Here the question is which of 10 films with (11-20) faces that contain sulfur has a minimum direct gap of 2.3 eV, within 0.1 eV. To answer it, I calculate the minimum direct gap with LDA in VASP, one crystal at a time. The following table lists the mean nearest-neighbour distance for every candidate, as known from earlier calculations.

```
candidate       crystal structure    film  mean nearest-neighbour distance (Å)
MgZn4S5(11-20)                R3m   7.6 Å                                2.260
MgSnSeS(11-20)                R3m   7.8 Å                                2.513
ZnS(11-20)                    R3m   5.6 Å                                2.242
CdHgTeS(11-20)               P3m1   6.5 Å                                2.531
Mg4Se3S(11-20)                R3m   8.2 Å                                2.450
MgHgS2(11-20)                 R3m   6.1 Å                                2.398
PbS(11-20)              NiAs type  12.2 Å                                2.783
Pb2SeS(11-20)                 R3m   6.3 Å                                2.676
Zr2HfS6(11-20)              P-3m1   7.0 Å                                2.447
Mg2SeS(11-20)                 R3m   6.1 Å                                2.402
```

For films with (11-20) faces that contain sulfur, earlier results suggest that the minimum direct gap is mostly smaller where the mean nearest-neighbour distance is larger. I let this guide the search.

1. The first candidate is Zr2HfS6(11-20). Its minimum direct gap comes out as 0.8 eV.
2. The value falls short of the target, so I move to ZnS(11-20), whose mean nearest-neighbour distance of 2.242 Å is smaller. The calculation gives 2.7 eV.
3. The linear estimate from the last two results is a mean nearest-neighbour distance of about 2.285 Å. Among the remaining crystals, MgZn4S5(11-20) with 2.260 Å is nearest, and its result is 2.5 eV.
4. Too high, so the next candidate should have a larger mean nearest-neighbour distance. I pick MgHgS2(11-20), with 2.398 Å, which gives 1.8 eV.

My four runs did not turn up the crystal I was after. Judging by the results and by the rule that steered the search, its mean nearest-neighbour distance ought to lie between 2.260 Å and 2.398 Å. I have no untried candidate there, so I stop. The best I found was MgZn4S5(11-20), at 2.5 eV.